Search among bismuth-doped crystals for a target substitution energy

Which of 14 bismuth-doped crystals has a substitution energy of 1.51 eV, within 0.30 eV? Candidates were calculated one at a time with MACE-MPA-0 in MACE.

For each candidate the distance to the site's neighbours was known from earlier calculations, as listed in the following table.

| candidate | crystal structure | defect | mean distance to neighbours (Å) |
|---|---|---|---|
| ZrHfO4 | Pban | Bi-doped, cell of 24 atoms | 2.30 |
| WGe2 | I4/mmm | Bi-doped, cell of 27 atoms | 2.85 |
| Nb2AsC | P6_3/mmc | Bi-doped, cell of 32 atoms | 2.84 |
| MnSiN2 | Pna2_1 | Bi-doped, cell of 32 atoms | 2.27 |
| Mg2Zn3Te5 | R3m | Bi-doped, cell of 30 atoms | 3.12 |
| FeSb3 | Im-3 | Bi-doped, cell of 32 atoms | 2.62 |
| Sb2Te2Se | – | Bi-doped, sheet, cell of 35 atoms | 3.01 |
| Si3GeSn2N8 | Pm | Bi-doped, cell of 28 atoms | 2.14 |
| Hf3TiO8 | I-42m | Bi-doped, cell of 24 atoms | 2.36 |
| Be4Te3Se | P-43m | Bi-doped, cell of 32 atoms | 2.47 |
| GeSn3O8 | Immm | Bi-doped, cell of 24 atoms | 2.19 |
| Si6GeC5 | Cm | Bi-doped, cell of 48 atoms | 2.51 |
| BeTe | zinc blende | Bi-doped, cell of 32 atoms | 2.51 |
| HfSiO4 | I4_1/amd | Bi-doped, cell of 36 atoms | 2.33 |

Earlier results for bismuth-doped crystals showed that those with a larger distance to the site's neighbours mostly had a lower substitution energy. This guided the choice of candidates.

First, Bi-doped HfSiO4 was calculated: 8.75 eV. Too high, so the search moved to a larger distance to the site's neighbours, choosing Bi-doped Mg2Zn3Te5 at 3.12 Å. It gave 1.54 eV. The search closed with Bi-doped Mg2Zn3Te5, whose value of 1.54 eV met the target of 1.51 eV.